This search fixes the biaxial strain in the (0001) plane for which Y2ScInN4 (R3m) reaches a volume per atom of 12.89 Å³, give or take 0.04 Å³. Calculations: PET-OMat-S, UPET. We can run the calculations only at -4.5, -3, -1.5 and 0 %.

We start at 0 % and get 13.48 Å³.
So far the value is too high, and stretching a crystal usually gives it more volume. This points to -1.5 % as the next setting. It gives 13.18 Å³.
A straight line through the last two runs reaches the target at about -2.9 %. The nearest available setting is -3 %, and it gives 12.88 Å³.
That is within the tolerance. The search takes three runs in total.